Target: a minimum direct gap of 1.84 eV for Li2GeTeO6 (R3), within 0.01 eV. The setting to vary is the biaxial strain in the (11-20) plane. All runs use PBE+D3(BJ) in CP2K 2026.2. The crystal structures were relaxed beforehand with PBE. Settings are fixed in advance. They are -1.5, -1, -0.5 and 0 %, and runs are possible at these only.

The first run is at 0 %. It gives 1.78 eV. Run one sat at the edge of the available settings. It came out too low. The remaining candidates all lie on one side. Next is -0.5 %. Its value is 1.84 eV. This run at -0.5 % gives 1.84 eV. That is close enough to 1.84 eV. The search ends here.